Here 15 crystals that contain iron are searched for a maximum atomic spin moment of 1.58 μB, within 0.07 μB. PBEsol runs in GPAW 26.7.0 take them one after another. Before these calculations, all structures had been relaxed with LDA. Known from earlier calculations, the density of states near the Fermi level values of the candidates are as follows.

| candidate | structure | DOS within 0.2 eV of the Fermi level (states/eV per atom) |
|---|---|---|
| FeHO2 | Cmcm | 0.62 |
| MnFe2Si | Heusler | 0.98 |
| Fe3Rh | R-3m | 0.91 |
| LiFeS2 | P-3m1 | 0.85 |
| Fe4Si3Pb | R3 | 0.88 |
| BiFeO3 | R3c | 0.64 |
| FeHSe2 | Pnnm | 0.48 |
| MnFe3 | P4/mmm | 1.02 |
| TiFeCoRe | P4mm | 1.24 |
| MnFe | CsCl type | 1.07 |
| AlFeBi2O6 | I4/m | 0.48 |
| Fe3NiB2 | Fmm2 | 0.85 |
| Fe2Pd4SiGe | P4/mmm | 0.98 |
| La2AlFeO6 | P4/mmm | 0.31 |
| Fe4Co3Pd | Im-3m | 1.04 |

In earlier results on crystals that contain iron, densities of states near the Fermi level and maximum atomic spin moments mostly rise together: a higher density of states near the Fermi level, a larger maximum atomic spin moment. That guides the choice.

First up: FeHSe2. Result: 0.62 μB. Below target, so LiFeS2 is chosen for its higher density of states near the Fermi level of 0.85 states/eV per atom. It yields 0.86 μB. Too low. A crystal with a higher density of states near the Fermi level comes next: MnFe, at 1.07 states/eV per atom. It gives 1.55 μB. That matches 1.58 μB within the tolerance, so this is the crystal.